Screening crystals that contain tin for a crystal with a given product of resistivity and mean free path

Among 11 crystals that contain tin, we look for one with a product of resistivity and mean free path of 9.14 ×10⁻¹⁶ Ω m², to within 0.10 ×10⁻¹⁶ Ω m². Calculations use PBEsol in VASP, one candidate per run.

The table below lists the Fermi velocity for each candidate, taken from earlier calculations.

```
candidate     structure  mean Fermi velocity (×10⁵ m/s)
CuPdSnSb           P3m1                           9.143
Zr3Sn            I4/mmm                           3.226
CuSn3            P4/mmm                          10.904
AuSn2          fluorite                           9.654
NiPdSn2           P-3m1                           7.510
LuCdSn     half-Heusler                           6.258
Pd3Sn            I4/mmm                           7.954
Cu3Sn            I4/mmm                           9.848
AgSn3             P-3m1                           9.252
BaPtSn            P-6m2                           4.238
Cu2SnSb           P-6m2                           8.502
```

Among crystals that contain tin, a higher Fermi velocity has mostly gone with a smaller product of resistivity and mean free path in earlier results, and this guides which candidate we try.

The calculation for Zr3Sn, our first candidate, gives a product of resistivity and mean free path of 12.37 ×10⁻¹⁶ Ω m².

That result is too high, so a crystal with a higher Fermi velocity comes next: LuCdSn, whose Fermi velocity is 6.258 ×10⁵ m/s. It gives 12.32 ×10⁻¹⁶ Ω m².

The value is above the target. A higher Fermi velocity is therefore sought, and Cu3Sn (9.848 ×10⁵ m/s) is calculated next, giving 9.20 ×10⁻¹⁶ Ω m².

The result is close enough to 9.14 ×10⁻¹⁶ Ω m², so we have found the crystal we were after.